## Finding the biaxial strain in the (001) plane that gives NbWCN (Pm) a chosen volume per atom

Here the task is to find the biaxial strain in the (001) plane that brings the volume per atom of NbWCN (Pm) to 12.548 Å³, with a tolerance of 0.010 Å³. The runs are done with PBEsol in VASP. I can only run the calculation at -1.5, -1, -0.5 and 0 %, so I will restrict the search to these settings.

My first calculation is at 0 %. It gives 12.634 Å³. The value so far is too high. Since stretching a crystal usually gives it more volume, I move to −1 %, which gives 12.477 Å³. If the value changed linearly, the target would be reached at about −0.55 %. The closest available setting is −0.5 %. It gives 12.554 Å³. That is within the tolerance, so I stop here.